Which of 9 crystals of space group I4/mmm that contain sulfur has a bulk modulus of 36.25 GPa, to within 1.00 GPa? The bulk modulus is calculated with MACE-MPA-0 in MACE 0.3.16, one candidate at a time. The table below gives the mean nearest-neighbour distance of each candidate, taken from earlier calculations.

```
candidate   mean nearest-neighbour distance (Å)
Ba2Hf2S5O                                2.5442
CdFe4P4S                                 2.2162
Ta2S5                                    2.3305
ScCu2PS2                                 2.4167
SnPb4Se2S3                               2.9722
Pb5Se4S                                  3.0616
Sn3Te2S                                  2.9994
In3Te2S                                  2.9289
Ti4CdP4S                                 2.4280
```

We are guided by earlier results for crystals of space group I4/mmm that contain sulfur: within this group, a larger mean nearest-neighbour distance mostly goes with a lower bulk modulus.

1. The search opens with Ta2S5, which gives 62.14 GPa.
2. That is too high, so we turn to a crystal with a larger mean nearest-neighbour distance: In3Te2S, whose mean nearest-neighbour distance is 2.9289 Å. It gives 36.39 GPa.

That matches the target of 36.25 GPa, so this crystal is the one sought.